How the strain along [0001] under uniaxial stress sets the mean nearest-neighbour distance of MnGaPtOs (R3m)

The question is simple: for which strain along [0001] under uniaxial stress does the mean nearest-neighbour distance of MnGaPtOs (R3m) come to 2.6510 Å, within a margin of 0.0008 Å? Calculations with PET-OMat-S in UPET 0.3.1 supply the answer. The calculations can only be run at a fixed set of settings, however: 0, +1.5, +3 and +4.5 %.

The first run, at +3 %, gives 2.6402 Å. This is below the target, but one run alone cannot say in which direction to move. A second run at +4.5 % gives 2.6343 Å. The linear estimate from the two latest runs is about +0.3 %. Running at 0 %, the nearest possible setting, gives 2.6511 Å. This falls within the tolerance of the target, and the search ends after three runs.